Our question: at what biaxial strain in the (11-20) plane does the band gap of Li2Mn3CdO8 (R-3m) reach 0.813 eV, within 0.010 eV? We answer it with PBE calculations in the unnamed code. Runs are possible at -3, -1.5, 0, +1.5 and +3 %, and at no other setting.

First try: +3 %. This gives 0.974 eV. We started at the extreme setting. The value was too high. So we can only move in one direction, and 0 % comes next. It gives 0.932 eV. We are closer, yet not there. Going further, to -1.5 %, we get 0.820 eV. That meets the tolerance. No further runs are needed.